# Locating a wanted minimum direct gap among crystals with the zinc-blende structure

Calculations with G0W0@PBE in ABINIT search 13 crystals with the zinc-blende structure for a minimum direct gap of 3.1 eV, within 0.2 eV, one candidate at a time. The crystal structures rest on a relaxation with r2SCAN, carried out before the present calculations. The known mean atomic mass of the candidates is collected in the following table.

| candidate | mean atomic mass (u) |
|---|---|
| BN | 12.4 |
| InP | 72.9 |
| BAs | 42.9 |
| CdSe | 95.7 |
| BSb | 66.3 |
| AlN | 20.5 |
| CdTe | 120.0 |
| BeSe | 44.0 |
| CuCl | 49.5 |
| ZnS | 48.7 |
| GaP | 50.3 |
| ZnTe | 96.5 |
| AgI | 117.4 |

Earlier results for crystals with the zinc-blende structure show that those with a higher mean atomic mass mostly have a smaller minimum direct gap, and this guides the choice of the next candidate.

The search starts with CdTe, whose minimum direct gap comes out at 1.3 eV. To raise the result, the next candidate is ZnTe, whose mean atomic mass of 96.5 u is lower. It gives 1.9 eV. The last two results, joined by a straight line, reach the target at a mean atomic mass of about 49.5 u. Next comes CuCl, the closest left at 49.5 u, which gives 1.3 eV. The calculation for CuCl departs from the target instead of approaching it. Other factors besides the mean atomic mass clearly play a part, and the search proceeds. Since the value is too low, the search moves to AlN, whose mean atomic mass is lower at 20.5 u. Its result is 5.6 eV. The linear estimate from the two latest results points to a mean atomic mass near 37.4 u. The closest remaining candidate is BAs, at 42.9 u, which yields 4.1 eV. Too high, so we pick a crystal with a higher mean atomic mass. The choice is ZnS, at 48.7 u, which gives 3.2 eV. At 3.2 eV, ZnS lies close enough to 3.1 eV, and six runs complete the search.